For AlBN2 (P3m1), I searched for the biaxial strain in the (0001) plane that brings the minimum direct gap to 6.0 eV ± 0.1 eV. All runs used G0W0@PBE in VASP. All structures used here had first been relaxed with PBEsol. Only the settings -3, -2, -1 and 0 % are open to me for calculations.

Starting point: 0 %, result 6.5 eV. I started at the end of the available range and got a value that was too high. That leaves only the settings on one side, and I continued with −1 %, which gave 6.4 eV. That moved toward the target but fell short. Going further, to −2 %, gave 6.2 eV. The linear estimate from the two latest runs is −3.0 %. Taking the nearest setting, −3 %, I obtained 6.0 eV. The result lies within the tolerance of the target, so no further runs are needed.

I summarize the runs in the table that follows, keeping the order in which they were run.

| strain (%) | minimum direct gap (eV) |
|---|---|
| 0 | 6.5 |
| −1 | 6.4 |
| −2 | 6.2 |
| −3 | 6.0 |